Tuning the in-plane stress of CoNiSi2 (Pmn2_1) through the biaxial strain in the (100) plane

Our question concerns CoNiSi2 (Pmn2_1): what biaxial strain in the (100) plane brings its in-plane stress to 2.481 GPa, give or take 0.200 GPa? To find out, we run PBE calculations in VASP 6.6.1. The calculations in this exercise can only be run at the following settings: -2, -1, +1 and +2 %.

At -1 %, where we start, the calculation gives -1.226 GPa. Since the value is too low and more stretching needs more tensile stress, there is no need to test settings on the other side. The next run, at +2 %, produces 2.607 GPa.

The result is within the accepted tolerance, so we can stop. Interpolated between the runs, the setting for exactly 2.481 GPa comes out at around +1.90 %.